At which biaxial strain in the (001) plane does the volume per atom of GaMo6As (Pm-3) equal 15.48 Å³, within 0.04 Å³? The question is answered by PBE calculations in VASP 6.6.1. The admissible settings for a run are limited to -2, -1, 0, +1 and +2 %.

The initial run is made at 0 % and gives 15.25 Å³. At this stage the result was too low. It is known that stretching a crystal usually gives it more volume. Accordingly, the search moved to +1 %, where the calculated value was 15.46 Å³. This satisfies the tolerance. In total the search comprised two runs.